Which of 11 crystals that contain gallium reaches an effective hole mass of 0.221 mₑ, within 0.010 mₑ? To answer this, I computed the effective hole mass of one candidate at a time with r2SCAN+D3(BJ) in GPAW.

The following table gives the previously calculated band gap for each candidate.

\begin{tabular}{lrr}
\hline
candidate & structure & band gap (eV) \\
\hline
Li4Al3GaC4 & P-43m & 1.391 \\
Ga2HgSe4 & I-4 & 1.480 \\
Ga2In2Se3S & P3m1 & 1.077 \\
Ga2TeS & R3m & 0.973 \\
GaCuSe2 & I-42d & 0.625 \\
Ga2CS & R3m & 1.185 \\
GaTlS2 & P-6m2 & 0.736 \\
AlGa2N3 & P3m1 & 2.857 \\
GaBP2 & P-4m2 & 0.623 \\
Ga4TeSeS2 & Cm & 1.419 \\
Ga2BAs2P & Imm2 & 0.602 \\
\hline
\end{tabular}

I chose candidates using a trend seen in earlier results for crystals that contain gallium: those with a larger band gap mostly also have a larger effective hole mass.

1. The first candidate was GaTlS2, for which I obtained an effective hole mass of 0.353 mₑ.
2. This is too high, so I turned to a crystal with a smaller band gap: Ga2BAs2P, whose band gap is 0.602 eV. It gave 0.194 mₑ.
3. The value falls short of the target. I therefore chose a candidate with a larger band gap, namely GaCuSe2 (0.625 eV), and obtained 0.223 mₑ.

With this result inside the tolerance, I identified this crystal as the one sought.